To find an electron affinity of 3.72 eV, within 0.05 eV, among 15 films with (10-10) faces, I ran HSE06@PBE calculations in GPAW 26.7.0 for one candidate after another. The crystal structures had been relaxed with r2SCAN before these calculations.

The band gap of each candidate is known from earlier calculations and is listed below.

| candidate | crystal structure | film | band gap (eV) |
|---|---|---|---|
| AlP(10-10) | wurtzite | 10.0 Å | 2.63 |
| Mg3Se2S(10-10) | P-3m1 | 13.1 Å | 1.76 |
| Pb6Te5Se(10-10) | P-3m1 | 3.9 Å | 0.91 |
| AlGa5N6(10-10) | P31m | 9.5 Å | 3.27 |
| KAlMo2O8(10-10) | P-3m1 | 4.9 Å | 2.01 |
| GaAs(10-10) | wurtzite | 6.9 Å | 1.77 |
| ZnTe(10-10) | P6_3mc | 3.7 Å | 2.76 |
| MgTe(10-10) | P6_422 | 14.2 Å | 2.41 |
| GaP(10-10) | wurtzite | 16.6 Å | 2.07 |
| CdPbSeS(10-10) | P6_3mc | 7.1 Å | 2.30 |
| Al2GaB3N6(10-10) | P31m | 4.3 Å | 3.22 |
| AlN(10-10) | wurtzite | 10.8 Å | 3.96 |
| SiSn(10-10) | wurtzite | 3.7 Å, H-capped | 2.08 |
| ZnSe(10-10) | P6_3mc | 3.5 Å | 3.17 |
| SiO2(10-10) | R32 | 4.6 Å | 5.68 |

Earlier results for films with (10-10) faces show that those with a larger band gap mostly have a smaller electron affinity, and this is used to guide the choice of candidates. The calculation for ZnSe(10-10), the first candidate, gives 3.32 eV. Too low, so MgTe(10-10) was next, as its band gap of 2.41 eV is smaller. The result was 3.72 eV. This is the crystal in question, and the search ends after two runs.